## How the lattice parameter a of ScBP2 (Amm2) responds to pressure

This search looks for the pressure that brings the lattice parameter a of ScBP2 (Amm2) to 16.765 Å. A deviation of up to 0.010 Å is accepted. All runs use PBEsol in SIESTA 5.4.2. Runs were possible only at the settings 0, 4, 8 and 12 GPa.

A first calculation at 0 GPa returns 17.049 Å. The result so far is too high. It is known that pressure usually shortens the lattice parameters. The next run therefore uses 4 GPa. It gives 16.934 Å. By a linear estimate, the target lies at roughly 9.9 GPa. The run is made at 8 GPa, the nearest available setting. It returns 16.855 Å. The last two runs suggest, on a straight line, a setting of about 12.6 GPa. The closest available choice is 12 GPa, which gives 16.762 Å. The target is reached at 12 GPa, with 16.762 Å. In total, four runs were made.